Here the question is which of 9 crystals of space group Immm reaches a maximum zone-centre phonon frequency without LO shift of 664.00 cm⁻¹ within 20.00 cm⁻¹, answered by calculating one candidate at a time with SevenNet-l3i5 in SevenNet. Already available for all candidates is the mean atomic mass, as listed here.

```
candidate,mean atomic mass (u)
Ti2CrN3,32
Ti2MoN3,39
Mg5Zn2S7,34
Ti2WN3,54
Sc4InN5,36
CrGe2Se3,72
Co2Ir,103
Sc3Zr2N3O4,35
RuSi3O8,26
```

The choice of candidates was guided by earlier results for crystals of space group Immm, in which those with a higher mean atomic mass mostly show a lower maximum zone-centre phonon frequency without LO shift.

First in line is Ti2MoN3, yielding 496.52 cm⁻¹. Since the value falls short, a candidate with a lower mean atomic mass comes next. That is Ti2CrN3 (32 u), which gives 553.29 cm⁻¹. Since the value is below the target, the next choice is RuSi3O8, whose mean atomic mass is lower at 26 u. The result is 855.99 cm⁻¹. Based on the results so far and the rule guiding the search, the sought crystal should have a mean atomic mass between 26 u and 32 u. None of the untried candidates falls in this interval, so the search ended without a match after three runs. The closest result was that of Ti2CrN3, at 553.29 cm⁻¹.